Among 8 crystals of the CsCl type, the search looks for one with a lattice parameter a of 3.790 Å, within 0.040 Å. Each candidate is calculated separately with r2SCAN+rVV10 in VASP 6.6.1.

Already known for every candidate is the mean atomic mass, listed here:

```
candidate,mean atomic mass (u)
CaSe,59.52
CdTe,120.00
LiF,12.97
PbSe,143.09
AlO,21.49
PbS,119.63
TlBr,142.14
CuI,95.22
```

In crystals of the CsCl type, the lattice parameter a is mostly larger when the mean atomic mass is higher, as earlier results show. The search uses this trend to pick candidates.

The search starts with AlO, which gives 2.732 Å. To raise the result, the search moves to a higher mean atomic mass, choosing PbS (119.63 u). Its result is 3.620 Å. The last two results define a straight line that meets the target at a mean atomic mass of about 138.42 u. The nearest remaining candidate, TlBr at 142.14 u, yields 3.953 Å. A straight line through the last two results puts the target at a mean atomic mass of about 131.12 u. Of the remaining candidates, CdTe comes nearest, at 120.00 u, and gives 3.743 Å. Result of the search: no match. Over four runs, the computed values together with the search rule have placed the expected mean atomic mass between 120.00 u and 142.14 u, and no untried candidate is in that range. The closest value obtained is 3.743 Å for CdTe.